**The search for a given band gap among crystals that contain germanium**

The aim is to identify which of 13 crystals that contain germanium has a band gap of 3.401 eV, to within 0.100 eV. The band gap is calculated with LDA in SIESTA, one candidate at a time. Prior to these calculations, the crystal structures were relaxed with PBE. The mean atomic mass of each candidate is already known and is listed in the following table.

| candidate | mean atomic mass (u) |
|---|---|
| ScTaGe2O8 (I-4) | 41.60 |
| NiRuGe2 (P2_1) | 76.26 |
| GeCO4 (Cc) | 24.77 |
| Si3Ge (Imm2) | 39.22 |
| SiGeN2O (Cm) | 28.95 |
| Pd2Ge (P6_3/mmc) | 95.16 |
| FeGe (P6/mmm) | 64.24 |
| Ge2SnTeSe2 (P3m1) | 91.59 |
| Ge3Sn (Cm) | 84.15 |
| Si5Ge3 (P3m1) | 44.79 |
| HfSi2GeO8 (C2) | 36.27 |
| GeSnO4 (I4_1md) | 42.56 |
| ZrSi2GeO8 (I-4m2) | 29.00 |

The choice of candidates draws on earlier results for crystals that contain germanium, which indicate that a higher mean atomic mass mostly goes together with a smaller band gap.

Starting with Ge2SnTeSe2, the calculated band gap is 0.447 eV.

The result is below the target, which points to a crystal with a lower mean atomic mass. For GeSnO4, with a mean atomic mass of 42.56 u, the value obtained is 0.408 eV.

This departs from the rule of thumb: the result for GeSnO4 lies further from the target, so factors other than the mean atomic mass must also play a part. Since the result falls short of the target, the next candidate is chosen with a lower mean atomic mass. This is GeCO4, with a mean atomic mass of 24.77 u, and its calculation yields 3.362 eV.

As this value is within the tolerance of the target, the search is concluded, and this crystal is the one sought.